Calculations with the unnamed plane-wave code at the PBEsol level are used to find the share of W replaced by Ta at which WSiGe (Cm) has a density of 11.132 g/cm³ ± 0.040 g/cm³. Calculations are available only at 0, 25, 50, 75 and 100 %.

The search starts at 25 %, which gives 10.941 g/cm³. The value is below the target, and the direction of change is not yet known. A second run at 50 % gives 10.726 g/cm³. From the last two points, a straight line predicts the target at about 3 %. Running at 0 %, the nearest available value, gives 11.151 g/cm³. This is within the tolerance, and the search ends.

All runs, in chronological order:

```
share replaced (%)  density (g/cm³)
25                           10.941
50                           10.726
0                            11.151
```